Out of 10 crystals that contain cadmium, one with an effective electron mass of 0.073 mₑ is sought, within 0.010 mₑ. Each candidate is calculated in turn with r2SCAN in VASP.

Earlier calculations give the minimum direct gap for each candidate, as listed below.

```
candidate,structure,minimum direct gap (eV)
Cd3Se2S,Cmc2_1,1.256
Mg4CdO5,I-4m2,2.350
Zn3Cd2HgS6,P3m1,1.257
RbCdCO3F,P-6m2,2.382
Cd2SeS,P-4m2,1.215
Zn3CdSeS3,P3m1,1.976
ZnCd2S3,I-4m2,1.763
In4CdP4Se,R3m,0.871
Mg3CdO4,P-4m2,2.245
Zn4CdS5,R3m,2.119
```

Previous results for crystals that contain cadmium suggest a link: a larger minimum direct gap mostly comes with a larger effective electron mass. The choice of candidates follows this.

The first calculation, for RbCdCO3F, gives 0.425 mₑ.

That is too high, so the next candidate has a smaller minimum direct gap: In4CdP4Se, with 0.871 eV. It gives 0.074 mₑ.

That settles it: this is the crystal that was looked for.